## Picking a crystal with a set substitution energy from point defects in crystals that contain zinc

This brief searches 10 point defects in crystals that contain zinc for one whose substitution energy is 1.45 eV, to within 0.20 eV. Each candidate is calculated in turn with MACE-MPA-0, using MACE 0.3.16.

Below, the change in volume per atom of each candidate is given as found in earlier calculations.

```json
[
  {"candidate": "Zn3CdSeS3", "crystal structure": "Cm", "defect": "Sb-doped, +1.6% biaxial strain in the (001) plane, cell of 32 atoms", "change in volume (%)": 0.719},
  {"candidate": "Zn5TeSe2S2", "crystal structure": "Imm2", "defect": "P-doped, cell of 30 atoms", "change in volume (%)": -0.584},
  {"candidate": "ZnSiN2", "crystal structure": "I-42d", "defect": "Al-doped, cell of 32 atoms", "change in volume (%)": -0.358},
  {"candidate": "Zn3N2", "crystal structure": "Ia-3", "defect": "Cu-doped, cell of 40 atoms", "change in volume (%)": 0.201},
  {"candidate": "YZnGaO4", "crystal structure": "R3m", "defect": "Ag-doped, cell of 28 atoms", "change in volume (%)": 2.320},
  {"candidate": "Zn2C", "crystal structure": "rutile", "defect": "Li-doped, cell of 24 atoms", "change in volume (%)": -0.230},
  {"candidate": "Zn2CdO3", "crystal structure": "P3m1", "defect": "Al-doped, cell of 24 atoms", "change in volume (%)": -3.715},
  {"candidate": "MgZn3TeS3", "crystal structure": "P3m1", "defect": "I-doped, cell of 32 atoms", "change in volume (%)": 0.473},
  {"candidate": "ZnCdO2", "crystal structure": "R3m", "defect": "N-doped, cell of 28 atoms", "change in volume (%)": -0.136},
  {"candidate": "ZnS", "crystal structure": "R3m", "defect": "Cu-doped, cell of 30 atoms", "change in volume (%)": -0.149}
]
```

The choice here is guided by earlier results for point defects in crystals that contain zinc: a larger change in volume per atom mostly comes with a higher substitution energy. The search begins with N-doped ZnCdO2. Its substitution energy is 4.34 eV. To bring the value down, the search moves to a smaller change in volume per atom. With -0.358 %, Al-doped ZnSiN2 is chosen, and it gives -1.40 eV. The value falls short of the target, so the next choice is Cu-doped ZnS, whose change in volume per atom is larger at -0.149 %. Its result is 1.54 eV. This is the crystal that was sought, and no further candidates need to be checked.